### Reaching a target work function for NbCu (NiAs type) by adjusting the thickness of a film with (10-10) faces

We want the work function of NbCu (NiAs type) to equal 4.784 eV, within 0.005 eV. The setting we vary is the thickness of a film with (10-10) faces. Each run is a PBEsol calculation in Quantum ESPRESSO. Only the following settings can be chosen for a run: 3.4, 6.9, 10.3 and 13.8 Å.

At 3.4 Å, the first calculation yields 3.119 eV. A result that is too low at the outermost setting leaves only one direction open. The subsequent run therefore used 6.9 Å, for which the value was 4.727 eV.

The last step went the right way. It did not go far enough. So we continue to 13.8 Å, which gives 4.798 eV. The target lies between the results at 6.9 Å and 13.8 Å. So we try 10.3 Å, which lies between them. It gives 4.786 eV. That is what we wanted. The target of 4.784 eV is reached within the tolerance, and the search ends after four runs.